# Candidates from crystals that contain titanium with a required formation energy

Which of 11 crystals that contain titanium has a formation energy of −2.9791 eV/atom, within 0.1000 eV/atom? To find out, we calculate the formation energy of one candidate after another with PBE in Quantum ESPRESSO 7.5. The table below gives the mean nearest-neighbour distance of the candidates, as obtained in earlier calculations.

```
candidate   structure  mean nearest-neighbour distance (Å)
TiAl2Ag         I-4m2                                 2.78
TiWC2            R-3m                                 2.17
LaTiSO2        P4/mmm                                 2.25
Hf2Ti3C2N3       Imm2                                 2.17
HfTi2WC4         C2/m                                 2.18
Ti3GaN4         Pm-3m                                 2.14
HfTiN          Pmn2_1                                 2.15
Ti2CrWC4         R-3m                                 2.13
Ti5CN4           Immm                                 2.12
TiFe        CsCl type                                 2.56
Hf3TiO8         P-4m2                                 2.03
```

In earlier results for crystals that contain titanium, crystals with a larger mean nearest-neighbour distance were mostly found to have a higher formation energy. This is taken into account when selecting the next candidate. A first calculation, for TiFe, yields −0.4136 eV/atom. This is too high, so a crystal with a smaller mean nearest-neighbour distance is next: Ti5CN4, whose mean nearest-neighbour distance is 2.12 Å. It gives −1.5909 eV/atom. That is above the target, so we choose Hf3TiO8, whose mean nearest-neighbour distance of 2.03 Å is smaller. It gives −3.2702 eV/atom. According to the search rule and the results of the three runs made so far, the wanted mean nearest-neighbour distance lies between 2.03 Å and 2.12 Å. None of the crystals not yet tried lies in that range. The search therefore ends without a match, the closest result being that of Hf3TiO8 at −3.2702 eV/atom.